### Which of the crystals of space group P6_3mc reaches a given mean nearest-neighbour distance

Among 12 crystals of space group P6_3mc, the search looks for one with a mean nearest-neighbour distance of 2.309 Å (within 0.020 Å). Each candidate is calculated separately with SevenNet-0 in SevenNet 0.13.0.

The search uses the mean atomic mass of each candidate, already known and given in this table.

```
candidate  mean atomic mass (u)
CaHgSO                       72
CaAlAsO                      39
SiCO4                        17
Si2GeC3                      27
CaGaAsO                      50
ScNbInC                      66
MnFe4W                       77
NbMnFe4                      62
CaIn2BiP                    102
CaInAsO                      61
TiNbAlC                      45
MnZn4S5                      48
```

Earlier results for crystals of space group P6_3mc show that those with a higher mean atomic mass mostly have a larger mean nearest-neighbour distance. This guides the choice of candidates.

1. The search begins with Si2GeC3, which gives 1.912 Å.
2. That is below the target. The next candidate therefore has a higher mean atomic mass: CaGaAsO, at 50 u, which gives 2.141 Å.
3. A linear estimate from the last two results places the target near a mean atomic mass of 67 u. The closest remaining candidate is ScNbInC, at 66 u. It gives 2.427 Å.
4. By a linear estimate from the last two results, the target corresponds to a mean atomic mass near 59 u. The closest remaining candidate is CaInAsO (61 u), which yields 2.310 Å.

The result for CaInAsO, 2.310 Å, is within the tolerance, so the search ends here after four runs.